# Searching among crystals of four elements for a given band gap

The task: find which of 10 crystals of four elements reaches a band gap of 5.60 eV, within 0.20 eV, calculating one candidate at a time with PBE0 in VASP. These calculations use structures previously relaxed with PBEsol. The mean atomic mass of each candidate is already known:

```
candidate          mean atomic mass (u)
Sc2AlInO6 (R3)                    32.77
Ba4GeTe4Se (R3m)                 121.13
ZrSi4GeN8 (Pm)                    27.73
ScNbGe2O8 (I-4m2)                 34.26
BaCaTi2O6 (I-42m)                 36.91
Zn3Cd2Se2S3 (R3m)                 67.51
YScAl2O6 (P-3m1)                  28.38
KScTi2O6 (Pmm2)                   27.58
Cd6Te3Se2S (P3m1)                103.94
YAlAg2H8 (I-4)                    28.31
```

Earlier results for crystals of four elements show that those with a higher mean atomic mass mostly have lower values of band gap. This guides the choice.

1. The search starts with Zn3Cd2Se2S3: 2.97 eV.
2. The value is too low, so KScTi2O6 is tried next for its lower mean atomic mass of 27.58 u. It gives 5.42 eV.

The search therefore ends here with the crystal sought.